Maximum atomic spin moment of Mn2CuIr (Pmmm) as a function of strain along [100] under uniaxial stress

Target: maximum atomic spin moment of Mn2CuIr (Pmmm) at 3.057 μB ± 0.008 μB. Variable: strain along [100] under uniaxial stress. Method PBE, program VASP 6.6.1. Runs are available only at -2.4, -1.2, 0, +1.2 and +2.4 %.

The first calculation, at +2.4 %, gives 3.174 μB.

Result of the first run is above the target. That run already sat at the limit of the range, so the search can only move one way. 0 % gives 3.099 μB.

Estimate by straight line: -1.3 %. Next run at -1.2 %: 3.060 μB.

That meets the tolerance. No further runs needed.